The task is to find the pressure at which NaH (rock salt) has a mean nearest-neighbour distance of 2.169 Å. A deviation of 0.010 Å is allowed. Each run uses PBEsol in CP2K. Settings in between cannot be run. The allowed settings are 0, 3, 6 and 12 GPa.

We start at 0 GPa. The result is 2.379 Å. The last result was too high. The next step follows from the fact that pressure usually brings the atoms closer together. We therefore try 3 GPa. The run gives 2.309 Å.

The step went in the right direction. It was not large enough. At 6 GPa we get 2.255 Å. A straight line through the last two runs reaches the target at about 10.8 GPa. The nearest available setting is 12 GPa. It gives 2.176 Å. This result matches 2.169 Å within the tolerance. So the search is complete.